Which share of Si replaced by Bi gives Ti3IrSi4 (Pm) a distance to the site's neighbours of 2.5391 Å? A deviation of up to 0.0200 Å is accepted. The distance to the site's neighbours is calculated with r2SCAN+D3(BJ)-ATM in the unnamed code. Only 0, 6.25, 12.5 and 25 % are open to calculation.

Start at 6.25 %. This gives 2.8829 Å.

This is too high. With a single run the direction is unknown, so we test 12.5 % and get 2.9109 Å.

The direction was wrong. We turn to 0 %, on the other side, which gives 2.5464 Å.

That is within the tolerance, so no further run is needed. Total: three runs.